Suppose we want the volume per atom of SiGe (P-6m2) to be 23.0 Å³, within 0.1 Å³. At which biaxial strain in the (0001) plane does this happen? We find out through calculations with PBE, run in VASP 6.6.1. Only 0, +1.2, +2.4 and +3.6 % are available as settings for the runs, and any answer must be chosen from among them.

We begin with a first run at 0 %, which gives 22.1 Å³.

Since the result so far is too low and since stretching a crystal usually gives it more volume, the sensible next step is +2.4 %. Running it gives 23.0 Å³. The result lies within the tolerance, which means the search is finished. Reaching 23.0 Å³ took two runs.